# Which of the crystals of space group P-43m that contain arsenic has the wanted volume per atom

The aim is to find, among 13 crystals of space group P-43m that contain arsenic, one with a volume per atom of 20.85 Å³ (tolerance 0.50 Å³). Each candidate is calculated in turn with PBEsol in VASP 6.6.1.

The table lists the candidates and their mean atomic mass, which is known in advance.

| candidate | mean atomic mass (u) |
|---|---|
| Ga4Sb3As | 90 |
| Al4AsN3 | 28 |
| Li4Mg4BiAs3 | 47 |
| Al4As3N | 43 |
| Ga4SbAs3 | 78 |
| La4ZnAs4O | 94 |
| Ga3InAs4 | 78 |
| GaIn3As4 | 89 |
| Na3AsS4 | 34 |
| Cu3AsSe4 | 73 |
| B4SbAs3 | 49 |
| Li4ZnCd3As4 | 61 |
| AlIn3As4 | 84 |

Previous results for crystals of space group P-43m that contain arsenic say that a higher mean atomic mass mostly means a larger volume per atom, at least within this group. The search relies on that.

1. The first run, for Ga3InAs4, gives 23.99 Å³.
2. Since the value is too high, a lower mean atomic mass is needed. Cu3AsSe4, with 73 u, gives 21.08 Å³.

That is close enough to 20.85 Å³ to be within the tolerance, so this crystal is the one sought.